**Finding the biaxial strain in the (111) plane that sets the volume per atom of Pd (fcc)**

Worked exercise: using r2SCAN in GPAW 26.7.0, determine the biaxial strain in the (111) plane for which the volume per atom of Pd (fcc) equals 15.259 Å³ to within 0.020 Å³. The settings at which a run can be made are -1.5, -0.75, 0, +0.75 and +1.5 %, and none besides.

Starting at 0 %, the result is 15.041 Å³. As the current value is too low and stretching a crystal usually gives it more volume, the search moves to +1.5 %. This gives 15.249 Å³. The target is reached at +1.5 %, where the value is 15.249 Å³, after two runs.